This brief looks among 13 crystals that contain aluminium for one with a density of states near the Fermi level of 0.25 states/eV per atom, with a tolerance of 0.02 states/eV per atom. Runs use optB88-vdW in SIESTA 5.4.2, one candidate at a time. Structures had been relaxed with PBEsol prior to these runs.

The table shows the mean atomic mass, which is known for all candidates.

| candidate | structure | mean atomic mass (u) |
|---|---|---|
| TaAl6W | P-6m2 | 65.8 |
| Ti2AlC | P6_3/mmc | 33.7 |
| CaAl2Si2 | P-3m1 | 30.0 |
| TiTaAl6 | P-6m2 | 48.8 |
| CaAl2Ge2 | P-3m1 | 47.9 |
| Al2CoNi3 | P4mm | 48.2 |
| Ti4AlN5 | R-3m | 28.8 |
| NbAl3 | I4/mmm | 43.5 |
| Al2CoPt3 | P4mm | 116.4 |
| Al4CoNiPt2 | I4mm | 77.0 |
| Al4CoNiRh2 | I4mm | 53.9 |
| Al4CoNiIr2 | I4mm | 76.2 |
| Al3Cu2Ir | Cmmm | 66.7 |

For crystals that contain aluminium, earlier results show mean atomic mass and density of states near the Fermi level mostly rising together: a higher mean atomic mass usually means a higher density of states near the Fermi level. I pick candidates accordingly. The first candidate is Al4CoNiIr2, and its density of states near the Fermi level comes out as 0.38 states/eV per atom. The result is above the target. Next is Al3Cu2Ir, whose mean atomic mass is lower at 66.7 u. It gives 0.25 states/eV per atom. This crystal fits the requirement. Search complete.